**Matching a set basal-plane Drude plasma energy for AlCo (CsCl type) by varying the strain along [001] under uniaxial stress**

At which strain along [001] under uniaxial stress does the basal-plane Drude plasma energy of AlCo (CsCl type) come to 4.089 eV, within 0.010 eV? Calculations with optB86b-vdW, run in VASP, are used to find out. Results can only be obtained for -2, -1, +1 and +2 %.

The initial calculation, at +2 %, returns 3.882 eV.

A value below the target from the first run, taken at an end of the range, leaves only one direction open. Next in that direction is +1 %, with a result of 3.975 eV.

A straight line through the last two runs reaches the target at about −0.2 %. The nearest available setting is −1 %, which gives 4.093 eV.

This meets the target within the tolerance, so the search is complete after three runs.